TaNbW2Mo2 (Amm2): the biaxial strain in the (100) plane that gives a chosen volume per atom

The question here is the biaxial strain in the (100) plane at which the volume per atom of TaNbW2Mo2 (Amm2) comes to 16.45 Å³, within 0.03 Å³. It is answered by calculations with PBEsol in VASP. Calculations can be done at -1.6, -0.8, 0, +0.8 and +1.6 % and at no other setting.

Starting at +0.8 %, the result is 16.26 Å³.

It is known that stretching a crystal usually gives it more volume. With the current value too low, the search continues at +1.6 %, which yields 16.43 Å³.

This is within the tolerance, and the search ends.